Here the task is to find the pressure that brings the lattice parameter b of Mn (Fmmm) to 3.9233 Å, with a tolerance of 0.0070 Å. The runs are done with PBE in VASP 6.6.1. For this question I work with the settings 0, 5, 10, 15 and 20 GPa only, because those are the ones at which a run can be done.

The first run, at 0 GPa, gives 3.9954 Å. So far the result is too high, and I know that pressure usually shortens the lattice parameters. That points me to 10 GPa. It gives 3.9211 Å. That meets the target 3.9233 Å within the tolerance, and I stop.